Which of 11 crystals that contain chlorine has a volume per atom of 33.525 Å³ within 0.700 Å³? Candidates are calculated one at a time with SevenNet-0 in SevenNet 0.13.0. For guidance, the already known mean atomic mass of the candidates is tabulated below.

| candidate | mean atomic mass (u) |
|---|---|
| Mg2AsCl (R-3m) | 40 |
| Fe4AsC2Cl (P-6m2) | 45 |
| Ca3PCl3 (Pm-3m) | 37 |
| Cr2PCl (P-4m2) | 43 |
| NdY2ClO4 (P4/mmm) | 53 |
| Na2YAuCl6 (Fm-3m) | 54 |
| LaCl3 (P6_3/m) | 61 |
| Cs2HgPdI3Cl3 (Fmm2) | 106 |
| Cs3Mg3Br7Cl2 (C2/m) | 73 |
| Sr2Cl2O (Cmmm) | 52 |
| RbLaAsCl (R3m) | 84 |

Within crystals that contain chlorine, earlier results link a higher mean atomic mass to a larger volume per atom in most cases. The selection relies on this.

First run: Ca3PCl3, giving 26.818 Å³. To raise the value, a crystal with a higher mean atomic mass is taken: Na2YAuCl6, at 54 u. Its result is 30.423 Å³. From a straight line through the two latest results, the target corresponds to a mean atomic mass of about 69 u. The next candidate is Cs3Mg3Br7Cl2, at 73 u, with a result of 33.086 Å³. The target of 33.525 Å³ is met by this crystal, and the search stops here.